The question addressed is which of 9 sulfur-doped crystals has a maximum gap near the Fermi level of 1.145 eV, within 0.060 eV. The maximum gap near the Fermi level is calculated one candidate at a time with PBE in CP2K 2026.2.

For each candidate, the distance to the site's neighbours has been determined in earlier calculations. These values are collected in the table below.

```
candidate   crystal structure                            defect  mean distance to neighbours (Å)
CsCaYTe3                 Cmcm         S-doped, cell of 36 atoms                            2.816
Al3SbAs2                I-4m2         S-doped, cell of 30 atoms                            2.471
H3ClO                       –  S-doped, sheet, cell of 20 atoms                            1.424
Ge3N4                   I-43d         S-doped, cell of 28 atoms                            2.275
Si5GeN8                    Pm         S-doped, cell of 28 atoms                            2.218
ScInN2                   P2/m         S-doped, cell of 24 atoms                            2.500
Al2SbAs                 P-4m2         S-doped, cell of 32 atoms                            2.522
Ge2SnTe2Se               P3m1         S-doped, cell of 24 atoms                            2.539
AlIn2AsP2               I-4m2         S-doped, cell of 30 atoms                            2.648
```

Among sulfur-doped crystals, a larger distance to the site's neighbours has mostly been found together with a smaller maximum gap near the Fermi level in earlier results. The choice of the next candidate is guided by this.

A first calculation was made for S-doped H3ClO, giving 5.884 eV. Since the result was too high, S-doped Ge2SnTe2Se was chosen next for its larger distance to the site's neighbours of 2.539 Å. A value of 0.387 eV was obtained. According to a straight line through the last two results, a distance to the site's neighbours of about 2.385 Å is needed. The nearest remaining candidate, S-doped Al3SbAs2 (2.471 Å), gave 1.190 eV. The target of 1.145 eV is met by this crystal, so the search is ended here.